Which of 10 crystals that contain antimony reaches a density of 4.724 g/cm³, within 0.100 g/cm³? We answer this with LDA in CP2K, calculating one candidate at a time. The table below lists the mean atomic mass of each candidate, which is already known.

| candidate | mean atomic mass (u) |
|---|---|
| Al2Ga2SbAs3 (Pm) | 67.49 |
| AlSbTeSe2 (R3m) | 86.86 |
| Cd4Sb2Se (P-6m2) | 110.30 |
| Al8Sb3As4N (P3m1) | 55.93 |
| B4SbAs3 (P-43m) | 48.72 |
| Al2SbP (P4/mmm) | 51.67 |
| Al2Ga3SbAs4 (R3m) | 68.46 |
| BiSbCl (Cm) | 122.06 |
| AgBiSbI (R3m) | 141.38 |
| GaSbTe2S (R3m) | 95.75 |

Earlier results for crystals that contain antimony show that those with a higher mean atomic mass mostly have a higher density. This guides the choice among the candidates.

The search begins with Al2SbP, which gives 4.429 g/cm³. Too low, so we choose Al8Sb3As4N, whose mean atomic mass is higher at 55.93 u. Its result is 4.068 g/cm³. The rule of thumb fails for Al8Sb3As4N, whose result moves away from the target. Other factors besides the mean atomic mass matter. To raise the value, the next candidate is Al2Ga3SbAs4, with a higher mean atomic mass of 68.46 u. It gives 4.865 g/cm³. A linear estimate through the last two results gives a mean atomic mass of about 66.24 u for the target. Al2Ga2SbAs3, at 67.49 u, comes closest among those left and yields 4.746 g/cm³. This crystal reaches the target of 4.724 g/cm³ within the tolerance, and the search stops.